Finding the pressure that gives FeNi2Ir (Pmm2) a chosen density

Using PBE in Quantum ESPRESSO 7.5, we search for the pressure that gives FeNi2Ir (Pmm2) a density of 12.63 g/cm³, within 0.03 g/cm³. The choice is limited to 0, 3, 6 and 12 GPa, because runs were possible only at these settings.

At 6 GPa, the first calculation gives 12.81 g/cm³.

Up to this point the value was too high. It is known that pressure raises the density, so the search moved to 3 GPa and obtained 12.64 g/cm³.

The result lies close enough to 12.63 g/cm³ to count as a match, and the search stopped here.